## Al2In4SbP5 (Pm): the strain along [001] under uniaxial stress needed for a target minimum direct gap

Calculations with HSE06@PBE in GPAW determine at which strain along [001] under uniaxial stress the minimum direct gap of Al2In4SbP5 (Pm) reaches 1.143 eV, to within 0.008 eV. Before these calculations, all structures had been relaxed with PBEsol. The accessible settings are limited to -4.5, -3, -1.5 and 0 %.

The search starts at 0 %, which gives 0.976 eV. The opening run, at an extreme setting, gave too low a value. That leaves settings on a single side. Next is −1.5 %, with a result of 1.061 eV. The linear estimate from the last two runs is about −2.9 %. The closest setting available is −3 %, which gives 1.117 eV. Right direction, not far enough. The run at −4.5 % gives 1.141 eV. The result lies close enough to 1.143 eV, within the tolerance, and the search is complete.